The biaxial strain in the (001) plane is sought at which Ti2Al2RhRu3 (P4/mmm) has a mean nearest-neighbour distance of 2.6119 Å (tolerance 0.0020 Å). Runs are done with r2SCAN in VASP 6.6.1. Only -2, -1, 0, +1 and +2 % are available as settings for the runs.

The initial calculation is made at 0 % and returns 2.5861 Å.

The result so far is too low, and stretching a crystal usually moves its atoms apart. On that basis the search continues with +2 %, which returns 2.6122 Å.

This is within tolerance of the target, and the search ends.

An interpolation between the runs places exactly 2.6119 Å at about +1.98 %.